We search 11 crystals that contain lithium for a crystal with a minimum direct gap of 0.8 eV, accepting deviations up to 0.2 eV. Each candidate is calculated separately with HSEsol in the unnamed code. The geometries entering the calculations had been obtained earlier by relaxation with PBEsol. The table below gives the known mean atomic mass of all candidates.

| candidate | mean atomic mass (u) |
|---|---|
| Li2YInO4 (I-4m2) | 35.20 |
| Li2LuInO4 (I-4m2) | 45.96 |
| Li3SbO4 (I4/mmm) | 25.82 |
| LiLaNb2O7 (I-4m2) | 40.33 |
| K2Li2AsBr (R3m) | 41.15 |
| LiAsP3HO10 (C2) | 20.99 |
| NaLiSe2 (P3m1) | 46.97 |
| Rb2Li2AsBr (R3m) | 56.61 |
| NaLi2Sc3N3Cl3 (Cm) | 26.68 |
| Na2LiCuSe2 (P-6m2) | 45.73 |
| LiBeN (P2_1/c) | 9.99 |

For crystals that contain lithium, earlier results indicate that a higher mean atomic mass mostly comes with a smaller minimum direct gap, so the next candidate is picked accordingly.

The search starts with Na2LiCuSe2, whose minimum direct gap is calculated to be 1.5 eV.

This is too high, so the next candidate should have a higher mean atomic mass. We choose Li2LuInO4, whose mean atomic mass is 45.96 u, and obtain 4.4 eV.

Contrary to the guiding rule, Li2LuInO4 moved the result away from the target, indicating that more than the mean atomic mass is involved. We continue with the remaining candidates. Because the last result is too high, we move to Rb2Li2AsBr, whose mean atomic mass of 56.61 u is higher. The calculation yields 0.9 eV.

The crystal therefore matches the target within the tolerance and is the one the search was looking for.